The aim is a lattice parameter b of 4.391 Å for HfNb7C2N6 (Pmm2), within 0.005 Å. The pressure required is searched for with PET-MAD-S 1.6 in UPET. Calculations are available for 0, 5, 10 and 15 GPa only.

Starting at 0 GPa, a value of 4.426 Å is obtained. It is known that pressure usually shortens the lattice parameters. As the current value is too high, 5 GPa is run next and gives 4.400 Å. The last step went the right way but not far enough, so 10 GPa, further on, is tried next. It gives 4.376 Å. Neither 5 GPa nor 10 GPa, adjacent among the available settings, gives a result within the tolerance, although the target of 4.391 Å lies between them. The closest result, 4.400 Å, is obtained for 5 GPa. The target would be reached at about 6.9 GPa on a linear estimate.